The aim was to find which of 8 barium-doped crystals that contain oxygen had a change in volume per atom of 1.044 %, within 0.020 %. The change in volume per atom was calculated with rigid-ion Morse in LAMMPS, one candidate at a time. Before the search, the distance to the site's neighbours of each candidate was known from earlier calculations. The values were these.

```
candidate,crystal structure,defect,mean distance to neighbours (Å)
Sr2GeO4,Ama2,"Ba-doped, cell of 28 atoms",2.731
Sr2ZrTiO6,I4/m,"Ba-doped, cell of 30 atoms",2.877
Sr3Ca2O5,C2/m,"Ba-doped, cell of 30 atoms",2.623
Sr2ZrSnO6,I4/m,"Ba-doped, cell of 30 atoms",2.849
Sr3Sc2O6,I4/mmm,"Ba-doped, cell of 33 atoms",2.715
SrCaTi2O6,I-42m,"Ba-doped, cell of 40 atoms",2.785
SrZrO3,Pnma,"Ba-doped, cell of 40 atoms",2.832
SrO,rock salt,"Ba-doped, cell of 32 atoms",2.658
```

The choice of candidates followed earlier results for barium-doped crystals that contain oxygen, in which a larger distance to the site's neighbours mostly came with a smaller change in volume per atom.

The first candidate was Ba-doped Sr2ZrTiO6, with a change in volume per atom of 1.001 %. This was too low, so a crystal with a smaller distance to the site's neighbours came next: Ba-doped Sr2ZrSnO6, with 2.849 Å. It gave 1.049 %. This crystal met the tolerance, and the search stopped after two runs.